**Which biaxial strain in the (0001) plane gives Te (P3_121) the wanted density?**

The aim is a density of 6.37 g/cm³ for Te (P3_121), within 0.02 g/cm³, by changing the biaxial strain in the (0001) plane. Each setting was calculated with PBE+D3(BJ), using VASP. One thing to be aware of is that the setting cannot be varied freely. Runs are possible at -3, -1.5, 0, +1.5 and +3 % and at no other values.

At 0 %, the starting point, the result is 6.62 g/cm³. The current result is too high, and stretching a crystal usually lowers its density. Putting those two together, the next setting to try was +3 %. It gave 6.38 g/cm³. That is within the tolerance, so the search stops here.